# Selection of a crystal with a chosen density from crystals that contain tin

The goal is a crystal with a density of 4.9 g/cm³, within 0.1 g/cm³, from among 10 crystals that contain tin. Each candidate is computed separately using PBEsol in VASP.

Known values of mean atomic mass for the candidates are listed below.

```
candidate    structure  mean atomic mass (u)
Ta2SnPbS4        P-3m1                 102.0
SiSnC8              Cm                  24.3
ScMn6Si3Sn3      P-6m2                  62.7
Si5Sn            P-3m1                  43.2
Ni2Cu3AgSn2       Pmm2                  81.7
SiGeSn2C4        P-4m2                  48.3
BaSn3Pb2O9      P4/mmm                  70.1
LiNi2Sn        Heusler                  60.8
Ca3Ce3Sn2         Pmmm                  97.3
CdCu2SnTeS3         Cm                  72.7
```

In earlier results for crystals that contain tin, the mean atomic mass and the density mostly rise together: a higher mean atomic mass comes with a higher density. The search uses this.

1. The calculation for LiNi2Sn, the first candidate, yields 7.8 g/cm³.
2. This is too high, so a crystal with a lower mean atomic mass is next: SiSnC8, with 24.3 u. It gives 4.9 g/cm³.

This crystal is the one sought, and the search ends.